### Which of the crystals of space group P2/m has the band gap we are after?

Out of 13 crystals of space group P2/m, which one comes to a band gap of 1.590 eV, within 0.200 eV? We check the candidates one after another with PW91 in GPAW 26.7.0. The structures themselves were not relaxed in these calculations. That step had been done earlier with PBEsol. To guide the search, the mean atomic mass of each candidate is listed below:

```
candidate  mean atomic mass (u)
WMo                       139.9
HfSiSn2O8                  47.7
NaMgHBr2                   41.6
HfTi2SiO8                  35.9
ZnAu7                     180.5
TiTaV2O8                   38.2
NaLi2F3                    15.6
Ti6TaWC8                   46.8
TiV3O8                     27.4
TiTa3O8                    59.9
NaMgHCl2                   23.8
HfGeSn2O8                  51.4
Li4ScNbN4                  22.2
```

Among crystals of space group P2/m, a higher mean atomic mass has mostly gone together with a smaller band gap in earlier results. That helps decide which candidate to try.

The search begins with NaLi2F3, giving 7.626 eV.

The value lies above the target. A crystal with a higher mean atomic mass should help, so WMo (139.9 u) is next, giving 0.000 eV.

That is too low, so the next pick has a lower mean atomic mass: HfGeSn2O8, at 51.4 u. It gives 1.564 eV.

So this is the crystal we set out to find, and it took three runs to get there.